Our goal is a volume per atom of 15.04 Å³ for Ta5Pt3Si8 (Pm), within 0.02 Å³, and the setting we can change is the biaxial strain in the (001) plane. We find it by running PET-OMAD-S calculations in UPET. To answer this, we work with a short list of settings: 0, +0.75, +1.5 and +2.25 %. No other settings can be used for the runs.

As a starting point we choose 0 %, and the calculation gives 14.94 Å³.

The value so far is too low. We know that stretching a crystal usually gives it more volume, so the next setting should lie on the side this points to. We try +0.75 %, which gives 15.04 Å³. Because this is within the tolerance, the search is finished after two runs.